The search determines the biaxial strain in the (010) plane at which the in-plane stress of BaCaAl7Ga (P2) reaches −0.692 GPa to within 0.100 GPa, using SevenNet-l3i5 calculations in SevenNet 0.13.0. The runs are restricted to -2, -1, +1 and +2 %.

Run one, at +2 %, gives 1.361 GPa. The value so far is too high. Since more stretching needs more tensile stress, the next run uses +1 %, which gives 0.688 GPa.

A linear estimate places the target at about −1.1 %. The run at the nearest setting, −1 %, yields −0.703 GPa. This is within the tolerance of the target, and the search ends.